Task: find the biaxial strain in the (111) plane at which the volume per atom of ZnNi2O4 (spinel) reaches 9.51 Å³, within 0.02 Å³. Calculations use PBEsol in VASP 6.6.1. The available settings are limited to -2, -1, 0, +1 and +2 %, and no runs are possible in between.

The initial calculation is made at 0 % and returns 9.70 Å³. The result so far is too high, and stretching a crystal usually gives it more volume. On that basis the search continues with −1 %, which returns 9.60 Å³.

A straight line through the two latest points meets the target near −1.9 %, so −2 % is chosen. Result: 9.51 Å³. This agrees with the target within tolerance, which ends the search.